Which of the crystals that contain lead has the formation energy we want

The question is which of 10 crystals that contain lead has a formation energy of −0.36 eV/atom, within 0.05 eV/atom. I calculated the formation energy for one candidate at a time, with revTPSS in VASP. The candidates and their known mean atomic mass:

```
candidate	structure	mean atomic mass (u)
Sr3PbO	Pm-3m	97.21
SnPbSeS	P3m1	109.24
SnPbTeS	P4/mmm	121.39
Pb2SeS	P4/mmm	131.36
SnPb4Se5	I4/mmm	134.24
PbS	rock salt	119.63
HgPb	WC type	203.89
CaSnPb2	P4/mmm	143.30
TaAlPb2O6	P4/mmm	71.83
CdPbSeS	R3m	107.66
```

Among crystals that contain lead, a higher mean atomic mass mostly goes with a higher formation energy. That is what earlier results show. It guided my choice here.

PbS came first. Its formation energy is −0.54 eV/atom.

That is too low. So the next candidate has a higher mean atomic mass: Pb2SeS, at 131.36 u. It gives −0.54 eV/atom.

The result is below the target. I moved to a crystal with a higher mean atomic mass, CaSnPb2 with 143.30 u. It comes out at −0.40 eV/atom.

That settles it, after three runs in total.